**A search among crystals that contain titanium for a chosen phonon-limited resistivity at 300 K**

We looked for a crystal with a phonon-limited resistivity at 300 K of 18 μΩ cm, within 1 μΩ cm, among 16 crystals that contain titanium. Each candidate was calculated in turn with r2SCAN in the unnamed code.

Earlier calculations had already given the Fermi velocity for every candidate. These values are collected below.

\begin{tabular}{lr}
\hline
candidate & mean Fermi velocity (×10⁵ m/s) \\
\hline
TiNbRuMo (F-43m) & 4.12 \\
Ti2InN (R3m) & 2.87 \\
Ti2GaMo (P4/mmm) & 3.86 \\
Ti2GaN (R3m) & 3.68 \\
TiW2 (CdI2 type) & 3.79 \\
TiWGe2 (P4mm) & 5.23 \\
TiCu2 (P6/mmm) & 4.33 \\
TiVC2 (R-3m) & 4.27 \\
Li2TiAl (Heusler) & 3.54 \\
TiNbN2 (Pmm2) & 2.87 \\
TiB (Cmcm) & 4.19 \\
ScTiN2 (P4/mmm) & 6.53 \\
TiTaRuW (F-43m) & 4.75 \\
Ti2AlW (P4/mmm) & 4.19 \\
TiMo2 (CdI2 type) & 4.07 \\
TiAl2Rh (P4/mmm) & 4.04 \\
\hline
\end{tabular}

Previous results had indicated that, among crystals that contain titanium, a higher Fermi velocity usually meant a lower phonon-limited resistivity at 300 K, and candidates were chosen with this in view.

The first candidate was Li2TiAl, whose phonon-limited resistivity at 300 K came out at 54 μΩ cm.

Too high a value led to TiWGe2, whose Fermi velocity of 5.23 ×10⁵ m/s was higher. The calculation gave 18 μΩ cm.

This result met the target of 18 μΩ cm within the tolerance, so the crystal sought had been identified after two runs.